Search over thickness of a hydrogen-capped film with (10-10) faces for a target electron affinity in SiGe2Sn (P6_3mc)

This search fixes the thickness of a hydrogen-capped film with (10-10) faces for which SiGe2Sn (P6_3mc) reaches an electron affinity of 3.807 eV, give or take 0.020 eV. Calculations: PBEsol, GPAW. We can run the calculations only at 3.6, 7.1, 10.7 and 14.3 Å.

At 10.7 Å the calculation returns 3.960 eV. Above target, direction unknown. Second run at 3.6 Å: 3.632 eV. The runs at 3.6 Å and 10.7 Å enclose the target. At 7.1 Å, between the two, we obtain 3.806 eV. That lies close enough to 3.807 eV, and the search ends after three runs.